The aim is to find the biaxial strain in the (001) plane at which the volume per atom of WSiGe (I4mm) reaches 13.87 Å³, to within 0.03 Å³. Calculations with PBEsol in Quantum ESPRESSO 7.5 are used for this. The available settings are limited to -3, -2, -1 and 0 %.

Starting at 0 % gives 14.11 Å³. Current value: too high. As stretching a crystal usually gives it more volume, the search turns to −2 %, which returns 13.68 Å³.

The straight line through the two most recent runs meets the target at about −1.1 %. At −1 %, the nearest setting, the result is 13.89 Å³. That meets the target of 13.87 Å³ within the tolerance, and the search stops after three runs.

Table of runs, in order of execution:

```
strain (%)  volume per atom (Å³)
0                          14.11
−2                         13.68
−1                         13.89
```